Among 12 crystals of space group F-43m that contain selenium, which has a bulk modulus of 68.9 GPa, within 0.6 GPa? We calculate the bulk modulus for one candidate after another with PET-OMat-S in UPET.

From earlier calculations, the candidates have the following mean nearest-neighbour distance:

| candidate | mean nearest-neighbour distance (Å) |
|---|---|
| ZnCr4NiSe8 | 2.4451 |
| Sc4MnZnSe8 | 2.5702 |
| MgSc4MnSe8 | 2.6018 |
| AlMo4Se8 | 2.4531 |
| MnAl4HgSe8 | 2.5749 |
| LiAlCo4Se8 | 2.3979 |
| Ti4AlCuSe8 | 2.4298 |
| VAl4HgSe8 | 2.5611 |
| LiInCo4Se8 | 2.4303 |
| InMo4Se8 | 2.5152 |
| MgSc4ZnSe8 | 2.5883 |
| Al4GaHgSe8 | 2.5983 |

For crystals of space group F-43m that contain selenium, earlier results indicate that the bulk modulus is mostly lower where the mean nearest-neighbour distance is larger. The choice of candidates follows this trend. A first calculation, for Ti4AlCuSe8, yields a bulk modulus of 71.7 GPa. The result exceeds the target. We therefore choose AlMo4Se8, whose mean nearest-neighbour distance is larger (2.4531 Å), and obtain 74.9 GPa. The result for AlMo4Se8 moved away from the target, against the rule of thumb. The mean nearest-neighbour distance is therefore not the only factor. The search continues. Since the result is too high, the next candidate should have a larger mean nearest-neighbour distance. We take InMo4Se8 (2.5152 Å) and get 68.7 GPa. The result meets the target of 68.9 GPa, so this is the crystal that was looked for.